Among 12 crystals of three elements, one with a volume per atom of 27.76 Å³ (within 0.50 Å³) is sought. Candidates are calculated one after the other with r2SCAN in the unnamed code.

For each candidate, the mean atomic mass is already available:

| candidate | mean atomic mass (u) |
|---|---|
| In2FeS4 (spinel) | 59 |
| Zn2HgTe3 (P1) | 119 |
| CdGeO3 (R-3) | 47 |
| Rh2WO6 (P4_2/mnm) | 54 |
| HfSi7C8 (R3m) | 29 |
| YAlO3 (Pnma) | 33 |
| Lu2Ga8Fe (P4/mmm) | 88 |
| Ca2InN (Cmcm) | 52 |
| ScZrN2 (Pmmn) | 41 |
| AlNi4Ge3 (Im-3m) | 60 |
| TiNb4N5 (I4/mmm) | 49 |
| Si3SnC4 (Cm) | 31 |

Previous results on crystals of three elements were used as a guide. For these, a higher mean atomic mass has mostly been accompanied by a larger volume per atom.

1. AlNi4Ge3 was calculated first and gives 12.25 Å³.
2. Too low a value is obtained, so the search moves to a higher mean atomic mass. Zn2HgTe3, at 119 u, gives 27.80 Å³.

The result lies within tolerance, so this is the crystal being searched for.